Which pressure gives Sr2NbWO6 (P4/m) the wanted lattice parameter a

I looked for the pressure that brings the lattice parameter a of Sr2NbWO6 (P4/m) to 5.552 Å, within 0.006 Å, using r2SCAN in VASP and trying one setting after another. Runs are possible only at 0, 4, 8 and 12 GPa, so that is the set of settings to choose from.

The first run, at 0 GPa, gave 5.674 Å. Since the value was too high and pressure usually shortens the lattice parameters, the sensible next step was 8 GPa. It gave 5.591 Å.

A linear estimate from the last two runs gives roughly 11.8 GPa, and since 12 GPa is the nearest available setting, I ran that and obtained 5.554 Å. Since this lies within the tolerance, the search was complete after three runs.